### Search for a specified longitudinal speed of sound in crystals that contain oxygen

Which of 10 crystals that contain oxygen has a longitudinal speed of sound of 7.340 km/s, within 0.100 km/s? We answer this by calculating the longitudinal speed of sound of one candidate after another with PBE+D3 in CP2K. The candidates and their known mean atomic mass are as follows.

| candidate | structure | mean atomic mass (u) |
|---|---|---|
| MgCdO2 | P4/mmm | 42.18 |
| Mg3CdO4 | Pm-3m | 31.17 |
| TeSO6 | R-3 | 31.96 |
| MgO | rock salt | 20.15 |
| CdO | rock salt | 64.20 |
| LuBiO3 | P3m1 | 86.39 |
| ZnO | P4_2/mnm | 40.69 |
| ZnO | wurtzite | 40.69 |
| MgCd3O4 | Pm-3m | 53.19 |
| Ba2O3 | I4_1md | 64.53 |

Among crystals that contain oxygen, a higher mean atomic mass mostly goes with a lower longitudinal speed of sound, according to earlier results. The search uses this trend. For MgO, the first candidate, the longitudinal speed of sound comes out as 9.611 km/s. To lower the result, we select MgCdO2, with a higher mean atomic mass of 42.18 u. Its value is 6.169 km/s. A straight line through the two most recent results meets the target at a mean atomic mass near 34.69 u. The nearest remaining candidate, TeSO6 with 31.96 u, gives 7.237 km/s. From the last two results, a linear estimate suggests a mean atomic mass of about 30.97 u. Among the remaining crystals, Mg3CdO4 (31.17 u) is closest, and its value is 7.292 km/s. With a result matching 7.340 km/s, this crystal is the one sought, identified after four runs.